We look among 8 crystals of space group P3m1 for one with a volume per atom of 21.0 Å³, to within 0.5 Å³. Each candidate is calculated separately with optB86b-vdW in VASP. The mean atomic mass is already known for every candidate and is listed below.

```
candidate  mean atomic mass (u)
Ga4TeSeS2                 68.70
AlBSbP                    47.63
TaWTeSe3                 121.55
NbVC                      51.95
ZrTiSe2S2                 60.19
HfSiC2                    57.65
ReWTe2S2                 114.89
GePb2C                   124.76
```

Earlier results for crystals of space group P3m1 show that those with a higher mean atomic mass mostly have a larger volume per atom. We use this to guide the choice of the next candidate. Run 1: AlBSbP, giving 19.6 Å³. Too low. We move to a crystal with a higher mean atomic mass, namely HfSiC2 (57.65 u), which gives 13.1 Å³. HfSiC2 did not follow the rule of thumb and moved the result away from the target. We continue, keeping in mind that mean atomic mass is not the whole story. Since the value is too low, the next choice is TaWTeSe3, whose mean atomic mass of 121.55 u is higher. It yields 22.5 Å³. A straight line through the last two results suggests a mean atomic mass near 111.35 u. ReWTe2S2, at 114.89 u, is the nearest remaining candidate and yields 21.3 Å³. This is close enough to the target, and the search among the candidates ends here after four runs.